At which pressure does the mean nearest-neighbour distance of LiZnB2 (P-6m2) come to 1.888 Å, within 0.002 Å? Calculations with PBE in VASP answer this. Runs are available only at the following settings: 0, 2, 4 and 6 GPa.

Starting at 0 GPa, the calculation gives 1.922 Å. Going to 2 GPa is the natural next step, because the value is too high and pressure usually brings the atoms closer together. The run at 2 GPa gives 1.910 Å. A straight line through the last two runs reaches the target at about 5.7 GPa. The nearest available setting is 6 GPa, which gives 1.888 Å. This is close enough to 1.888 Å, so no further runs are needed.